Candidates from a set of 9 crystals with the wurtzite structure are calculated one at a time with revPBE+D3(BJ) in CP2K, until one shows a minimum optical phonon frequency of 66.79 cm⁻¹ within 7.00 cm⁻¹.

For each candidate, the mean nearest-neighbour distance is known from earlier calculations and appears in the table below.

| candidate | mean nearest-neighbour distance (Å) |
|---|---|
| ZnO | 1.9913 |
| ZnS | 2.3192 |
| BN | 1.5538 |
| BP | 1.9269 |
| ZnSe | 2.4411 |
| AlSb | 2.6421 |
| BAs | 2.0448 |
| InSb | 2.8256 |
| GaN | 1.9564 |

In earlier results for crystals with the wurtzite structure, the minimum optical phonon frequency is mostly lower where the mean nearest-neighbour distance is larger. This guides which candidate we examine next.

1. The search begins with BP, which yields 218.16 cm⁻¹.
2. Being above the target, this points to a crystal with a larger mean nearest-neighbour distance, and ZnS, at 2.3192 Å, yields 63.92 cm⁻¹.

The result identifies this crystal as the one sought.